The runs below search for the biaxial strain in the (0001) plane that gives Si5Ge3 (P3m1) a mean nearest-neighbour distance of 2.3585 Å, allowing 0.0020 Å either way. They were done with PBE in VASP. Calculations exist at -3, -2, -1 and 0 %. Settings in between were not run.

The search starts at 0 %, where the result is 2.4036 Å. At this point the value is too high. The search continues on the side given by the fact that stretching a crystal usually moves its atoms apart, which leads to -1 % and a result of 2.3891 Å. A linear estimate from the last two runs gives about -3.1 %. The next run is therefore at -3 %, the nearest available setting, and the result is 2.3577 Å. This meets the target of 2.3585 Å within the tolerance. The search took three runs in total.

All runs from this section appear in the table that follows, listed in the order they were made.

```
strain (%)  mean nearest-neighbour distance (Å)
0                                        2.4036
-1                                       2.3891
-3                                       2.3577
```